**Matching a wanted minimum direct gap within a set of crystals of four elements**

The target is a minimum direct gap of 0.446 eV, within 0.040 eV, and the candidates are 12 crystals of four elements. Calculations with rSCAN in GPAW 26.7.0 are run for one of them at a time. The structures used here were not relaxed with the same method. They had been relaxed earlier with r2SCAN+D3(BJ).

The following table shows the mean atomic mass, which is known for every candidate.

\begin{tabular}{lr}
\hline
candidate & mean atomic mass (u) \\
\hline
Bi3SbTe4Se2 (Pm) & 141.70 \\
SbAs3Te4Se2 (Pm) & 101.49 \\
Ga7InSe7S (P3m1) & 74.23 \\
In8Te3Se3S2 (Pm) & 100.15 \\
HfSnSe2S2 (P-3m1) & 86.54 \\
WMoTe2Se2 (P-6m2) & 115.49 \\
Ga8Te3Se3S2 (Pm) & 77.60 \\
Al8Te3Se3S2 (Pm) & 56.23 \\
Sc3SbTe4Se2 (Pm) & 92.50 \\
GaInSeS (R3m) & 73.89 \\
Ga3SbTe4Se2 (Pm) & 99.93 \\
Ga4In4Se7S (P3m1) & 82.69 \\
\hline
\end{tabular}

Earlier results for crystals of four elements show that those with a higher mean atomic mass mostly have a smaller minimum direct gap, and this guides the choice. Our first choice is Sc3SbTe4Se2. The result is 0.818 eV. The result exceeds the target. Next comes WMoTe2Se2, with a higher mean atomic mass of 115.49 u, and it gives 0.371 eV. A straight line through the last two results puts the target at a mean atomic mass of about 111.63 u. Of the remaining candidates, SbAs3Te4Se2 comes nearest (101.49 u), and it gives 0.463 eV. With this crystal the target of 0.446 eV is met, and the search ends after three runs.